The question addressed by these PBE calculations in VASP is at which share of Se replaced by Te the density of states near the Fermi level of GeSn2Se6 (single layer) equals 0.391 states/eV per atom, within a tolerance of 0.010 states/eV per atom. Only the settings 33.3, 50, 83.3 and 100 % were available for the runs.

Starting from 83.3 %, the first result is 0.532 states/eV per atom. The first value lies above the target, but with only one point the direction is unclear. A second run at 50 % gives 0.391 states/eV per atom. Since this falls within the tolerance, the search is finished.